Our task is to find, among 11 crystals that contain gallium, a crystal whose effective electron mass equals 0.16 mₑ within 0.01 mₑ. Calculations with mBJ in VASP 6.6.1 are carried out for one candidate at a time. It should be mentioned that the crystal structures had been relaxed with PBEsol before these values were calculated. The table below lists the band gap of the candidates, as obtained in earlier calculations.

```
candidate          band gap (eV)
GaIn3O6 (Pm)                 2.9
Al3Ga4N7 (R3m)               3.4
Al3GaSb4 (P3m1)              1.1
Mg2AlGa3O8 (R-3m)            5.7
Mg3GaInO6 (R3m)              4.1
Sc2GaN3 (I4/mmm)             1.4
GaInP2 (P-4m2)               2.0
GaNO4 (I-4)                  7.1
AlGa3In2Sb6 (Cm)             0.6
AlGa3SbAs3 (Pm)              0.7
GaN (wurtzite)               3.1
```

The choice is guided by a tendency seen in earlier results for crystals that contain gallium: a larger band gap mostly goes with a larger effective electron mass. We begin with Al3Ga4N7, for which the calculation gives 0.29 mₑ. As the result is too high, we proceed to GaInP2, whose band gap of 2.0 eV is smaller. The calculation gives 0.16 mₑ. This meets the requirement, and the search is complete after two runs.